Calculations with CHGNet 0.3.0 in the chgnet package were used to find at which pressure the change in volume per atom of LaMnO3 (cubic perovskite) came to -2.0 %, within 0.2 %. The settings open to the runs were limited to 3, 6, 9 and 12 GPa.

The first calculation was done at 6 GPa and gave -3.2 %. The result lay below the target, and a second point was needed to find the direction. At 9 GPa the value was -4.6 %. A linear estimate from the last two runs put the target at about 3.4 GPa, so the next run was at 3 GPa, the closest setting available. It gave -1.9 %. That value was close enough to -2.0 %, and the search stopped there, having taken three runs.